Task: find the pressure that gave CuAuPd2Sn2 (P-3m1) a volume per atom of 17.25 Å³, to within 0.06 Å³. The calculations were done with PET-OMat-S in UPET 0.3.1. The available settings were 0, 2.5, 5, 7.5 and 10 GPa, and no calculations were made between or beyond them.

Starting at 0 GPa, we found 17.63 Å³. At this stage the value was too high. It is known that pressure lowers the volume per atom. The search therefore continued with 2.5 GPa, and the result was 17.25 Å³. This was within the tolerance of the target, and the search ended after two runs.